Which pressure puts the mean nearest-neighbour distance of NiIr11 (P-6m2) at 2.6606 Å, allowing 0.0007 Å either way? Runs with PET-OMAD-S in UPET provide the answer. Runs were possible at a fixed set of values, namely 0, 2, 4 and 6 GPa.

We start at 0 GPa. The result is 2.6661 Å.

The value stands too high at this point. Because pressure usually brings the atoms closer together, the right move is clear. The search goes to 4 GPa. There it finds 2.6563 Å.

By a linear estimate, the target lies near 2.2 GPa. The next run uses the closest setting, 2 GPa. It returns 2.6611 Å.

That is within the tolerance, so the search ends here.

The runs are gathered in the table that follows. Their order matches the order in which they were made.

\begin{tabular}{lr}
\hline
pressure (GPa) & mean nearest-neighbour distance (Å) \\
\hline
0 & 2.6661 \\
4 & 2.6563 \\
2 & 2.6611 \\
\hline
\end{tabular}